For TaP (NiAs type), the pressure is varied until the maximum zone-centre phonon frequency without LO shift comes to 431 cm⁻¹ within 1 cm⁻¹. Method: PBEsol, program: SIESTA. Calculations can be carried out at 0, 2.5, 5 and 7.5 GPa and at no other settings.

The search begins at 7.5 GPa, which gives 452 cm⁻¹. The first run was made at an end of the available range and gave a value that was too high, so only settings on one side remain. 2.5 GPa was run next and gave 438 cm⁻¹. The linear estimate is about 0.0 GPa. Nearest setting: 0 GPa. Result: 431 cm⁻¹. This meets the target of 431 cm⁻¹ within the tolerance. No further runs were made.